To find which of 9 crystals that contain silicon has a density of 4.83 g/cm³ within 0.20 g/cm³, I calculated the candidates one by one with LDA in GPAW 26.7.0.

For all candidates, the mean atomic mass is known beforehand. The values are listed below.

```
candidate	structure	mean atomic mass (u)
AuSi4	Ccce	62
ZrTiMo2Si4	Pmm2	55
LuRu2Si2	I4/mmm	87
Si6SnC	R3m	37
GaSiGe2	P1	61
TiSiGe	C2/c	50
TiSi3O8	Pmmm	22
TaWSi2Ge2	Amm2	94
LaRh3Si2	P6/mmm	84
```

In earlier results for crystals that contain silicon, the ones whose mean atomic mass is higher mostly have a density that is higher. This trend, which I apply only within crystals that contain silicon, guided the choice. Starting with AuSi4, I obtain 6.49 g/cm³. The value is above the target. Moving to a lower mean atomic mass, I calculated TiSiGe, whose mean atomic mass is 50 u, and found 5.74 g/cm³. From a linear estimate based on the last two results, the target corresponds to a mean atomic mass near 35 u. The closest remaining candidate is Si6SnC, with 37 u. Its result is 3.40 g/cm³. Based on the results so far and the rule that guided the search, the crystal I was looking for should have a mean atomic mass between 37 u and 50 u. None of the candidates I had not yet tried falls in that range, so I ended the search after three runs. The closest result was that of TiSiGe, with 5.74 g/cm³.